The goal is a volume per atom of 15.00 Å³, within 0.02 Å³, for AlPt3 (Cu3Au type), and the setting we vary is the biaxial strain in the (001) plane. All runs use PET-OMat-S in UPET. Runs are only possible at the following settings: -1.6, -0.8, 0, +0.8 and +1.6 %.

At 0 %, the first calculation yields 15.04 Å³. Our current value is too high. Physics points the way here: stretching a crystal usually gives it more volume. Following that, we moved to -1.6 % and obtained 14.84 Å³. The target falls between the values at -1.6 % and 0 %. A run at -0.8 %, in between, yields 14.94 Å³. The search ends without a setting that meets the tolerance. The target of 15.00 Å³ lies between the results for the neighbouring settings -0.8 % and 0 %, but neither comes close enough. The nearer of the two is 0 %, with 15.04 Å³, and a straight line between the two results reaches the target at about -0.32 %.